For Ba2CuI2Cl4 (I4/mmm), the pressure giving a density of 4.27 g/cm³ (within 0.03 g/cm³) is determined by a series of PBE runs in the unnamed code. Calculations are available for 0, 1, 2, 3 and 4 GPa only.

The search is started at 0 GPa, which gives 3.87 g/cm³.

So far the value is too low. 1 GPa is tried next, since pressure raises the density. It gives 4.02 g/cm³.

The target is estimated at about 2.7 GPa by a straight line through the last two points. A run at 3 GPa, the nearest available setting, gives 4.27 g/cm³.

This is within the tolerance, and the search is ended.